Dependence of the mean nearest-neighbour distance of GaIn2Sb2P (I-4m2) on strain along [001] under uniaxial stress

Calculations with r2SCAN in VASP 6.6.1 locate the strain along [001] under uniaxial stress that brings the mean nearest-neighbour distance of GaIn2Sb2P (I-4m2) to 2.6363 Å, within 0.0007 Å. The runs are restricted to -2, -1, 0, +1 and +2 %.

Initially, at 0 %, the value is 2.6325 Å.

With the current value too low, the search moves to +2 %, because stretching a crystal usually moves its atoms apart. This setting gives 2.6382 Å.

A straight line through the last two runs reaches the target at about +1.3 %, and the nearest available setting, +1 %, gives 2.6349 Å.

Between the neighbouring settings +1 % and +2 %, the result passes 2.6363 Å, but neither setting comes within the tolerance. +1 % comes closest, with 2.6349 Å. A linear estimate puts the target at about +1.4 %.